Which of 10 films with (001) faces that contain oxygen has a surface energy of 1.1 J/m², within 0.1 J/m²? You calculate the surface energy for one candidate at a time with rigid-ion Morse in LAMMPS.

Earlier calculations give the mean nearest-neighbour distance for every candidate. We collect these values in the following table.

\begin{tabular}{lrrr}
\hline
candidate & crystal structure & film & mean nearest-neighbour distance (Å) \\
\hline
Al4GeO8(001) & C2/m & 22.7 Å & 1.753 \\
MgZnO2(001) & I4\_1/amd & 6.4 Å & 2.085 \\
ZnSnO3(001) & C2/m & 11.6 Å & 1.957 \\
BaO(001) & rock salt & 11.0 Å & 2.751 \\
LiScO2(001) & P4\_12\_12 & 8.2 Å & 1.979 \\
MgZn2O3(001) & Immm & 4.5 Å & 2.052 \\
Ba2SnO4(001) & I4/mmm & 19.9 Å & 2.260 \\
Ba2MnO3(001) & C2/c & 12.7 Å & 2.256 \\
SiO2(001) & rutile & 6.7 Å & 1.630 \\
CaO(001) & rock salt & 19.4 Å & 2.387 \\
\hline
\end{tabular}

Earlier results for films with (001) faces that contain oxygen show that a larger mean nearest-neighbour distance mostly goes with a lower surface energy. We use this to choose the next candidate. You start with LiScO2(001), which gives 1.3 J/m². The value is too high. Next is MgZn2O3(001), whose mean nearest-neighbour distance of 2.052 Å is larger, and the result is 2.0 J/m². MgZn2O3(001) goes against the rule of thumb and takes the value further from the target. Clearly the mean nearest-neighbour distance alone does not decide, and you carry on. To bring the value down, you take CaO(001), with a larger mean nearest-neighbour distance (2.387 Å), and obtain 0.8 J/m². Joining the last two results by a straight line, you expect the target at a mean nearest-neighbour distance of about 2.303 Å. You pick Ba2SnO4(001), at 2.260 Å, and get 0.6 J/m². With Ba2SnO4(001), the value moves the wrong way. The mean nearest-neighbour distance does not tell the whole story, so you keep searching. To raise the value, you take MgZnO2(001), with a smaller mean nearest-neighbour distance (2.085 Å), and obtain 1.1 J/m². That matches the target of 1.1 J/m², and the search ends after five runs.